# Transverse strain of Na4H3F (Pm-3m) as a function of strain along [110] under uniaxial stress

The aim was to find the strain along [110] under uniaxial stress for which the transverse strain of Na4H3F (Pm-3m) equals 0.18 % within 0.02 %. All runs used rev-vdW-DF2 in CP2K 2026.2. Calculations are available only at the following settings: -1, -0.5, +0.5 and +1 %.

We began at +1 %, which yields -0.17 %. Because a crystal that is stretched in one direction usually shrinks across it, a value that is too low indicates on which side the target lies. The next run was therefore made at +0.5 % and yielded -0.08 %. The straight line through the last two points meets the target at roughly -0.94 %. We therefore ran -1 %, the nearest available setting, and obtained 0.17 %. This lies within the tolerance of the target value, and the search therefore stops here.